Target: a density of 6.02 g/cm³ ± 0.03 g/cm³ for GaCuSe2 (chalcopyrite). Setting varied: pressure. Method: LDA, run in the unnamed code. The accessible settings are limited to 0, 0.9, 2.1, 4.5 and 9 GPa.

The search starts at 0 GPa, which gives 5.82 g/cm³. The result so far is too low. As pressure raises the density, the search moves to 0.9 GPa, which yields 5.88 g/cm³.

A straight line through the last two runs reaches the target at about 3.00 GPa. The nearest available setting is 2.1 GPa, which gives 5.97 g/cm³. Not far enough yet. At 4.5 GPa, further in the same direction, the result is 6.12 g/cm³. Neither 2.1 GPa nor 4.5 GPa, which are neighbours, gives a result within the tolerance of the target, although 6.02 g/cm³ lies between their results. The best is 2.1 GPa at 5.97 g/cm³. Interpolating linearly gives about 2.90 GPa for the target.